The strain along [0001] under uniaxial stress at which Mg2TiSiO6 (R3) reaches a target mean nearest-neighbour distance

We searched for the strain along [0001] under uniaxial stress at which the mean nearest-neighbour distance of Mg2TiSiO6 (R3) equals 1.872 Å to within 0.001 Å. All runs used MACE-MPA-0 as implemented in MACE. No setting other than -3.6, -2.4, -1.2 and 0 % is accessible to the calculations.

We started at 0 % and obtained 1.875 Å. So far the result is too high. It is known that stretching a crystal usually moves its atoms apart. The search therefore moves to -2.4 %. There the value is 1.869 Å.

A linear estimate from the last two runs places the target near -1.2 %. We used the nearest available setting, -1.2 %, and obtained 1.872 Å. This lies within the tolerance of the target value. No further runs are needed.

The table that follows reports each run in the order of calculation.

| strain (%) | mean nearest-neighbour distance (Å) |
|---|---|
| 0 | 1.875 |
| -2.4 | 1.869 |
| -1.2 | 1.872 |